Out of 16 crystals of space group P6/mmm, we want the one with a volume per atom of 13.6 Å³, within 0.3 Å³. Candidates are calculated in turn with PBE, using VASP. We already have the mean atomic mass of each candidate, shown below.

```
candidate    mean atomic mass (u)
NaNi3C                         42
LiCo6Ge6                       61
ZrMn6Si6                       45
YFe4Si                         57
CoSi2                          38
TmCo6Ge6                       74
Ti3CoB8                        24
DyGa2Fe2Co                     79
HoCo4C                         69
ZrMn6Sn6                       87
KFe2Hg9                       163
LaNi4B                         64
Li3N                            9
LaYRu6B4                       73
Li2In3Co9C4                    52
ZrMn6Ge6                       66
```

We can use what is known for crystals of space group P6/mmm. In earlier results, those with a higher mean atomic mass mostly had a larger volume per atom, so that is how we pick. For HoCo4C, the first candidate, the volume per atom is 12.0 Å³. That is too low, so the next pick has a higher mean atomic mass: DyGa2Fe2Co, at 79 u. It gives 15.4 Å³. A linear estimate through the last two points suggests a mean atomic mass near 74 u. TmCo6Ge6, with 74 u, is the nearest candidate left, and it gives 13.5 Å³. That matches the target 13.6 Å³ within the tolerance, so this is the crystal we wanted.